**Finding the biaxial strain in the (001) plane for a target maximum zone-centre phonon frequency without LO shift in Al2GeSe (I-42d)**

For Al2GeSe (I-42d), the biaxial strain in the (001) plane is varied until the maximum zone-centre phonon frequency without LO shift reaches 389.90 cm⁻¹, within 0.80 cm⁻¹. Each value comes from r2SCAN in the unnamed code. Runs are only possible at the settings 0, +1, +2 and +3 %.

A first run at 0 % yields 395.17 cm⁻¹. +2 % is tried next and gives 384.46 cm⁻¹. It was the only direction left, because the first run used an extreme setting and its value was too high. The last two runs, joined by a straight line, point to about +1.0 %. The closest setting we can use is +1 %, giving 389.81 cm⁻¹. This matches the target of 389.90 cm⁻¹ within tolerance. The search stops after three runs.